### Screening gold-doped crystals that contain platinum for a target change in volume per atom

The search covers 9 gold-doped crystals that contain platinum. Sought: a change in volume per atom of 1.7 % within 0.1 %, calculated with EAM in LAMMPS 22 Jul 2025, one candidate per run. Distance to the site's neighbours of each candidate, from earlier calculations:

<table>
<tr><th>candidate</th><th>crystal structure</th><th>defect</th><th>mean distance to neighbours (Å)</th></tr>
<tr><td>NiPt</td><td>P4/mmm</td><td>Au-doped, cell of 32 atoms</td><td>2.637</td></tr>
<tr><td>AlPtMo6</td><td>Pm-3</td><td>Au-doped, cell of 32 atoms</td><td>2.843</td></tr>
<tr><td>Pt</td><td>hcp</td><td>Au-doped, cell of 36 atoms</td><td>2.800</td></tr>
<tr><td>AlPt</td><td>P2_13</td><td>Au-doped, cell of 64 atoms</td><td>2.687</td></tr>
<tr><td>Fe2Co2Ni3Pt</td><td>P4mm</td><td>Au-doped, cell of 32 atoms</td><td>2.593</td></tr>
<tr><td>PdPt</td><td>R-3m</td><td>Au-doped, cell of 32 atoms</td><td>2.769</td></tr>
<tr><td>CuPt</td><td>R-3m</td><td>Au-doped, cell of 32 atoms</td><td>2.649</td></tr>
<tr><td>FeNiPt2</td><td>P4/mmm</td><td>Au-doped, cell of 32 atoms</td><td>2.690</td></tr>
<tr><td>TiPt3</td><td>P6_3/mmc</td><td>Au-doped, cell of 32 atoms</td><td>2.821</td></tr>
</table>

Among gold-doped crystals that contain platinum, those with a larger distance to the site's neighbours have mostly had a smaller change in volume per atom in earlier results. The choice follows this trend.

1. The first candidate, Au-doped TiPt3, gives 0.5 %.
2. Since the value is below the target, Au-doped NiPt follows, with its smaller distance to the site's neighbours of 2.637 Å. It gives 0.6 %.
3. Being below the target, this result points to a crystal with a smaller distance to the site's neighbours. Au-doped Fe2Co2Ni3Pt, whose distance to the site's neighbours is 2.593 Å, gives 1.7 %.

The target was 1.7 %, and this crystal meets it. Search stopped after three runs.